This search looks for the biaxial strain in the (001) plane that brings the volume per atom of NiRuSi2 (P2_1) to 11.48 Å³ within 0.02 Å³. All runs use PET-OMat-S+D3(BJ) in UPET. At present, the calculations can be carried out at -3.6, -2.4, -1.2 and 0 % only.

Starting at 0 %, the calculation gives 11.86 Å³. Our value at this stage is too high, and stretching a crystal usually gives it more volume. The next setting is therefore -1.2 %, with a result of 11.72 Å³. Using a straight line through the two latest results gives about -3.3 %, and the run at -3.6 %, the nearest setting, gives 11.47 Å³. Here the result falls within the tolerance around the target 11.48 Å³, and the search ends.

For reference, all runs carried out so far are collected here in the order they were made.

```json
[
  {"strain (%)": 0, "volume per atom (Å³)": 11.86},
  {"strain (%)": -1.2, "volume per atom (Å³)": 11.72},
  {"strain (%)": -3.6, "volume per atom (Å³)": 11.47}
]
```